At which share of Ru replaced by Ni does AlRu (CsCl type) have a mean nearest-neighbour distance of 2.554 Å? A deviation of up to 0.005 Å is accepted. The search uses PBEsol calculations run in VASP. No runs can be made at settings other than 0, 25, 50, 75 and 100 %.

The first setting is 75 %. It yields 2.507 Å. The value is too low. A single run cannot show the direction. So a second run is made at 25 %, giving 2.555 Å. This value is within the tolerance around the target of 2.554 Å. The search is complete after two runs. The exact target of 2.554 Å corresponds to about 26.0 %. This follows from interpolation between runs.